Target: a mean nearest-neighbour distance of 2.907 Å for LaS (rock salt), within 0.010 Å. The setting varied is share of S replaced by Te, and each run uses PBEsol in VASP. Calculations are restricted to 0, 25, 50, 75 and 100 %, with no values in between.

Starting at 50 % gives 3.066 Å. This lies above the target, and one point gives no direction. A second run at 100 % returns 3.194 Å.

That moved away from the target. Going the other way, to 0 %, gives 2.902 Å. This is within the tolerance, so the search ends. For exactly 2.907 Å, interpolation between the runs gives a setting of about 1.5 %.

The complete set of runs, listed in the order performed, is as follows.

| share replaced (%) | mean nearest-neighbour distance (Å) |
|---|---|
| 50 | 3.066 |
| 100 | 3.194 |
| 0 | 2.902 |